Calculations with PBEsol in VASP 6.6.1 were used to find the pressure at which CoPdRu2Si8 (R3m) attains a density of 5.884 g/cm³, within 0.010 g/cm³. Calculations can be performed only at the following settings: 0, 3, 6 and 9 GPa.

A first run was made at 0 GPa and gave 5.696 g/cm³.

The result up to this point was too low. This, together with the fact that pressure raises the density, led to 6 GPa being calculated next, and 5.883 g/cm³ was obtained. The target of 5.884 g/cm³ was thus met within the tolerance, and no further runs were made.